I wanted to find the share of Na replaced by Ag at which the volume per atom of NaLiSe (half-Heusler) reaches 21.0 Å³, within 0.1 Å³, using PET-OMat-S calculations in UPET 0.3.1. My runs are restricted to a fixed set of settings, namely 0, 25, 50, 75 and 100 %.

The first run, at 0 %, gave 22.8 Å³. I started at the end of the available range and got a value that was too high. That leaves only the settings on one side, and I continued with 50 %, which gave 21.6 Å³. From a straight line through the last two runs I expected the target near 75 %. The run at 75 %, the nearest setting, gave 21.0 Å³. The result lies within the tolerance of the target, so no further runs are needed.